This search asks at which thickness of a film with (11-20) faces YZnPO (R-3m) reaches an ionisation energy of 3.914 eV, within 0.030 eV. SIESTA 5.4.2 with PBE supplies the values. Before these calculations, the crystal structures were relaxed with PBEsol. The available runs use 3.8, 5.8, 7.7 and 9.6 Å, and nothing lies in between.

We start at 5.8 Å and obtain 4.037 eV. We need a second point, because the value is too high and one run does not show the way. At 3.8 Å we get 4.511 eV. We reverse direction, because the last step increased the distance to the target. At 7.7 Å we get 3.981 eV. The direction is right, the step too small. At 9.6 Å, further along, we obtain 3.894 eV. With this value inside the tolerance, no further run is needed.